Which of 10 crystals that contain tin reaches a maximum zone-centre phonon frequency without LO shift of 192.47 cm⁻¹, within 20.00 cm⁻¹? We answer by computing candidates in turn with WC in SIESTA.

Known values of the mean nearest-neighbour distance, from earlier calculations, are listed for each candidate in the table.

| candidate | structure | mean nearest-neighbour distance (Å) |
|---|---|---|
| ZnSnTeSe | P3m1 | 2.638 |
| SnPF | P-6m2 | 2.602 |
| SnO2 | P4_2/mnm | 2.080 |
| Si2GeSn | P3m1 | 2.468 |
| WSnO5 | Pm | 1.914 |
| CuSn4 | Ccce | 2.778 |
| Sn3Te2S | P-3m1 | 3.039 |
| LiAgSnSb2 | P-4m2 | 2.808 |
| Ni2PdSn | F-43m | 2.621 |
| Sn2SeS | P3m1 | 2.820 |

Among crystals that contain tin, those with a larger mean nearest-neighbour distance mostly have a lower maximum zone-centre phonon frequency without LO shift, according to earlier results. The search uses this trend.

The search begins with Sn2SeS. Its maximum zone-centre phonon frequency without LO shift is 212.80 cm⁻¹. This exceeds the target. The next candidate has a larger mean nearest-neighbour distance. We choose Sn3Te2S, with 3.039 Å, which yields 181.73 cm⁻¹. Sn3Te2S meets the target with 181.73 cm⁻¹. The search took two runs.